**Data on Cu3AsSe4 (I-42m): pressure and the resulting lattice parameter a**

At which pressure does the lattice parameter a of Cu3AsSe4 (I-42m) come to 5.467 Å, within 0.006 Å? Calculations with LDA in GPAW 26.7.0 are used to answer this. Calculations are available only at the following settings: 0, 1.5, 3 and 6 GPa.

The search begins at 0 GPa, which gives 5.483 Å. As the result to date is too high, and because pressure usually shortens the lattice parameters, the search moves to 3 GPa. This gives 5.423 Å. On a straight line through the two latest runs, the target falls at about 0.8 GPa. At 1.5 GPa, the nearest setting, the value is 5.452 Å. Between the adjacent settings 0 GPa and 1.5 GPa the result passes through the target of 5.467 Å, but neither value is within the tolerance, so no setting is found. Of the two, 1.5 GPa comes closest, at 5.452 Å. By linear interpolation the target corresponds to approximately 0.8 GPa.